We searched 13 crystals that contain indium for one with a volume per atom of 21.1 Å³, within 0.8 Å³, calculating the volume per atom of each candidate in turn with PET-OMAD-S in UPET 0.3.1. The mean atomic mass of each candidate was already known and is listed below.

| candidate | structure | mean atomic mass (u) |
|---|---|---|
| GaInTe2 | P4/mmm | 109.94 |
| ScAl2InN4 | R3m | 33.72 |
| InB2PN2 | Imm2 | 32.57 |
| InAu | P6/mmm | 155.89 |
| In2CuAsSe2 | I-4m2 | 87.67 |
| CuInS2 | P-4m2 | 60.62 |
| In2HgTe4 | I-42m | 134.38 |
| YSc2In3N6 | C2/m | 50.61 |
| GaIn3As2P2 | Pmm2 | 78.25 |
| Al2InSbAs2 | I-4m2 | 73.40 |
| Cr2InAgO8 | I-4 | 37.89 |
| AlIn2Sb2As | P3m1 | 95.84 |
| In3AuAs2Se2 | P-4m2 | 106.15 |

For crystals that contain indium, earlier results had shown that the mean atomic mass and the volume per atom mostly rose together, with a higher mean atomic mass giving a larger volume per atom. We relied on this when choosing. The search began with GaIn3As2P2. Its volume per atom was calculated as 25.4 Å³. Since the value was too high, the next candidate had a lower mean atomic mass. This was CuInS2, with a mean atomic mass of 60.62 u, and it gave 20.8 Å³. This was the crystal in question, found after two runs.